Among 11 crystals that contain silver, we look for a crystal whose density equals 5.8 g/cm³ within 0.2 g/cm³. Each candidate is calculated in turn with PBEsol in GPAW.

The table below lists the mean atomic mass of each candidate, which is known beforehand.

\begin{tabular}{lrr}
\hline
candidate & structure & mean atomic mass (u) \\
\hline
CoAg3 & Pmmm & 95.64 \\
AgW3 & Cmmm & 164.85 \\
FeAg & P4/mmm & 81.86 \\
Ba6AgBiN2 & P-6m2 & 116.88 \\
AgGaS2 & P-4m2 & 60.43 \\
TiAgRhRu & F-43m & 89.93 \\
YAgW2O8 & C2/m & 57.70 \\
TiCo2Ag & Pmm2 & 68.40 \\
Ag2HgSi & F-43m & 111.10 \\
MgCuAg & Imma & 65.24 \\
MgAgAs & half-Heusler & 69.03 \\
\hline
\end{tabular}

In earlier results for crystals that contain silver, the density is mostly higher where the mean atomic mass is higher. This guides which candidate we examine next.

A first calculation for Ag2HgSi gives 10.3 g/cm³. The value exceeds the target, and we choose MgAgAs, whose mean atomic mass is lower at 69.03 u. It gives 5.8 g/cm³. This crystal therefore matches the target of 5.8 g/cm³, and the search stops after two runs.